# Search among crystals of space group R-3 for a given band gap

This search looks for a band gap of 1.26 eV, within 0.10 eV, among 12 crystals of space group R-3. Each candidate is calculated in turn, using WC in SIESTA 5.4.2. Structure relaxation was done with PBE prior to the calculations listed here. For all candidates, the mean atomic mass is known in advance:

| candidate | mean atomic mass (u) |
|---|---|
| GaInO3 | 47 |
| AlGaO3 | 29 |
| NaNbO3 | 33 |
| MgCdC2O6 | 26 |
| Cr2Se3 | 68 |
| ZnSnO3 | 46 |
| Na2TaNbO6 | 42 |
| Ba2ScTaS6 | 69 |
| CaCdC2O6 | 27 |
| CdCuC2O6 | 30 |
| Li2TaNbO6 | 38 |
| LaTaPb2O6 | 83 |

Earlier results for crystals of space group R-3 show that those with a higher mean atomic mass mostly have a smaller band gap. This guides the choice. We start with Na2TaNbO6. It gives 2.10 eV. Too high. We pick a candidate with a higher mean atomic mass, GaInO3 (47 u). The result is 1.30 eV. This crystal is the match. The search took two runs.